## The biaxial strain in the (100) plane required for a set volume per atom in BAsC2 (Pmm2)

Exercise: at which biaxial strain in the (100) plane does the volume per atom of BAsC2 (Pmm2) reach 9.246 Å³, within 0.010 Å³? We answer this with PET-MAD-S 1.6 calculations in UPET 0.3.1. Consider only -1, 0, +1 and +2 %, since runs at any other setting are not possible here.

A first calculation at -1 % gives 9.030 Å³. The current result is too low. It is known that stretching a crystal usually gives it more volume. The search therefore moves to +1 %, which gives 9.177 Å³.

From the last two runs, a linear estimate gives +1.9 %. The run at the nearest setting, +2 %, yields 9.243 Å³. The target is met at +2 %, where the calculation gives 9.243 Å³. This required three runs.